At which pressure does SnTeSe (P6_3mc) reach a volume per atom of 27.089 Å³, within 0.040 Å³? We answer that by running PBE+D3(BJ) calculations in VASP 6.6.1. The runs are limited to 0, 0.5, 1 and 1.5 GPa, with nothing in between.

First try: 0 GPa, which gives 27.366 Å³. So far the result is too high. The physics helps here: pressure lowers the volume per atom. Following that, we pick 1 GPa, which comes out at 26.842 Å³. The linear estimate from the last two runs puts the target at about 0.53 GPa. At 0.5 GPa, the nearest option, we get 27.098 Å³. That lands inside the tolerance around the target of 27.089 Å³, so we stop.